# How I picked one of the crystals of space group R3m for its Fermi velocity

Which of 11 crystals of space group R3m has a Fermi velocity of 2.350 ×10⁵ m/s, within 0.200 ×10⁵ m/s? I worked through them one at a time with r2SCAN calculations in GPAW 26.7.0. The crystal structures come from a prior PBEsol relaxation. The mean atomic mass is already known for every candidate, as listed below.

| candidate | mean atomic mass (u) |
|---|---|
| KTiPBr | 49.46 |
| Cd2SbCl | 95.51 |
| Cd2BiCl | 117.31 |
| TlAuP2 | 115.82 |
| TiCrSiC | 34.99 |
| WSiC2 | 58.99 |
| AgInTe2 | 119.47 |
| TaNbCN | 74.97 |
| TaSiC2 | 58.26 |
| AlCuO2 | 30.63 |
| VMoC | 52.97 |

Among crystals of space group R3m, a higher mean atomic mass has mostly gone with a higher Fermi velocity in earlier results. I relied on that when picking candidates.

The first candidate is TaSiC2, and its Fermi velocity comes out as 3.741 ×10⁵ m/s. Since the value is too high, the next choice is TiCrSiC, whose mean atomic mass is lower at 34.99 u. The result is 2.438 ×10⁵ m/s. So this is the crystal I was looking for.